Selection among crystals that contain gallium by elastic constant C12

This section searches 10 crystals that contain gallium for an elastic constant C12 of 51 GPa within 5 GPa, calculating one candidate at a time with PBEsol in the unnamed code. The following table lists the candidates together with their mean nearest-neighbour distance, taken from earlier calculations.

```
candidate	structure	mean nearest-neighbour distance (Å)
Al2Ga3InN6	P31m	1.931
Lu5Y2GaN8	P4/mmm	2.300
ScGaO3	P6_3cm	1.959
ZnGaCuIr	I-4m2	2.633
Sc6Ga2O	Fm-3m	2.353
MgGaInTe4	I-4	2.684
Al2GaInSb4	R3m	2.675
GaAs	zinc blende	2.450
LiGaTe2	I-42d	2.648
Al6GaBAs8	P3m1	2.380
```

In earlier results for crystals that contain gallium, the mean nearest-neighbour distance and the elastic constant C12 mostly move in opposite directions, a larger mean nearest-neighbour distance corresponding to a lower elastic constant C12. This trend directs the search.

MgGaInTe4 is calculated first and gives 22 GPa. Being below the target, the result points to a crystal with a smaller mean nearest-neighbour distance. For GaAs, with 2.450 Å, the calculation gives 49 GPa. The crystal sought has thereby been found, after two runs in total.